A search among crystals that contain cadmium for a specified formation energy

Which of 14 crystals that contain cadmium has a formation energy of -1.966 eV/atom, within 0.090 eV/atom? The formation energy is calculated for one candidate at a time with r2SCAN+rVV10 in VASP.

For each candidate, the mean nearest-neighbour distance has already been calculated. These values are as follows.

```
candidate         structure  mean nearest-neighbour distance (Å)
NaCdF3     cubic perovskite                                 2.36
CdSn5O6                  Cm                                 2.17
CdSnSe2               P-6m2                                 2.67
K4CdAsP                 R3m                                 2.93
CdSnTeSe                 Pm                                 2.88
Na2CdPb               F-43m                                 3.18
CdPbSe2               P-6m2                                 2.70
CdPbTe2               P-6m2                                 2.89
ZnCdPb2O4              P4mm                                 2.18
ZnCdGeO3               P4mm                                 2.09
RbCdF3     cubic perovskite                                 2.39
Cd2TeSe              P4/nmm                                 2.82
Mg2CdCl6              P-31m                                 2.52
CdS                wurtzite                                 2.54
```

Earlier results for crystals that contain cadmium show that those with a larger mean nearest-neighbour distance mostly also have a higher formation energy. This relation guides the choice of the next candidate. The search starts with CdSnTeSe, and the result is -0.421 eV/atom. Being too high, the last result points to a smaller mean nearest-neighbour distance. NaCdF3, with 2.36 Å, is calculated next and gives -2.487 eV/atom. On a linear estimate from the last two results, a mean nearest-neighbour distance of roughly 2.49 Å is required. The nearest remaining candidate is Mg2CdCl6, at 2.52 Å, which yields -1.933 eV/atom. This is the crystal that was sought, and the search ends here.